Tuning the volume per atom of WC (WC type) by strain along [0001] under uniaxial stress

For WC (WC type), the strain along [0001] under uniaxial stress is sought at which the volume per atom equals 10.58 Å³ within a tolerance of 0.02 Å³. The calculations use PBE in CP2K. At settings other than -2.4, -1.2, 0, +1.2 and +2.4 %, no runs could be done.

The first run, at -2.4 %, gives 10.26 Å³. It is known that stretching a crystal usually gives it more volume. With the current value too low, the search therefore moves to 0 %, where the result is 10.42 Å³. By a linear estimate based on the last two runs, the target lies at about +2.4 %. The next run is therefore at +2.4 %, with the result 10.59 Å³. The result therefore agrees with the target of 10.58 Å³ within the tolerance, and no further run is needed.